The question for ZrTaSiGe (Pmmm) is which pressure puts its lattice parameter c at 7.57 Å, allowing 0.01 Å either way. We find out with PBE calculations in GPAW 26.7.0. The settings available for the runs were 0, 4, 8 and 12 GPa, and no others.

At 8 GPa, the first calculation gives 7.52 Å. The value so far is too low. Since pressure usually shortens the lattice parameters, the next setting should lie on the side that corrects this, so we try 4 GPa, which gives 7.57 Å. With this result inside the tolerance, we can stop the search.